Setting the effective hole mass of SiGe2SnO8 (Cmm2) by varying the biaxial strain in the (001) plane

The question is which biaxial strain in the (001) plane gives SiGe2SnO8 (Cmm2) an effective hole mass of 1.47 mₑ, with a tolerance of 0.01 mₑ. PBE calculations in VASP settle it. The choice is limited to -2, -1, 0, +1 and +2 %, since calculations are possible at these settings and at no others.

Starting at 0 %, the result is 1.43 mₑ. That lies below the target. To find the direction, a second run is made at +1 %, and it gives 1.44 mₑ. Still short of the target in the right direction, the search continues at +2 %. It gives 1.48 mₑ. That result is within the tolerance, and the search stops after three runs.